The question is at which biaxial strain in the (0001) plane the volume per atom of ZnGeN2 (R-3m) reaches 9.329 Å³, within 0.030 Å³. Calculations with PBEsol in VASP answer it. Only the settings -3.6, -2.4, -1.2 and 0 % are available for runs.

The first run, at 0 %, gives 9.508 Å³. It is known that stretching a crystal usually gives it more volume. The value reached so far is too high. The next run therefore uses -2.4 %. Its result is 9.155 Å³. A straight line through the last two runs reaches the target at about -1.2 %. The nearest available setting is -1.2 %. It gives 9.332 Å³. The tolerance is met. The search is complete after three runs.